# Films with (100) faces that contain tin with a given work function

Target: a work function of 3.962 eV (within 0.040 eV) among 10 films with (100) faces that contain tin. Candidates are calculated one at a time with PBE using VASP. The table lists the mean nearest-neighbour distance of every candidate, taken from earlier calculations.

| candidate | crystal structure | film | mean nearest-neighbour distance (Å) |
|---|---|---|---|
| AuSn2Pb2(100) | Aea2 | 13.9 Å | 2.8791 |
| Mn2FeSn(100) | Ama2 | 8.6 Å | 2.5816 |
| LaCu2Sn2(100) | P4/nmm | 6.8 Å | 2.7620 |
| Sc2Ni2Sn(100) | P4/mbm | 7.1 Å | 2.5813 |
| CuAgAu2Sn2(100) | Immm | 6.1 Å | 2.7320 |
| NiCu2Sn(100) | Ama2 | 8.6 Å | 2.5889 |
| Sn3Se2O4(100) | – | 7 Å, Se at the surface | 2.1945 |
| IrSnO4(100) | Cmmm | 6.6 Å | 1.9786 |
| SnSb(100) | P4/mmm | 9.3 Å | 3.0360 |
| Pd3SiSn2(100) | – | 9 Å, Si at the surface | 2.5751 |

Within films with (100) faces that contain tin, earlier data link a larger mean nearest-neighbour distance with a smaller work function in most cases. This guides the choice, and the rule is not applied beyond films with (100) faces that contain tin. The first candidate is NiCu2Sn(100), with a work function of 4.563 eV. Too high: the search moves to a larger mean nearest-neighbour distance, choosing AuSn2Pb2(100) (2.8791 Å). The result is 3.894 eV. Linear estimate: a mean nearest-neighbour distance of about 2.8496 Å. The nearest remaining candidate, LaCu2Sn2(100) (2.7620 Å), gives 3.952 eV. This matches the target of 3.962 eV within the tolerance, so the crystal is the one looked for.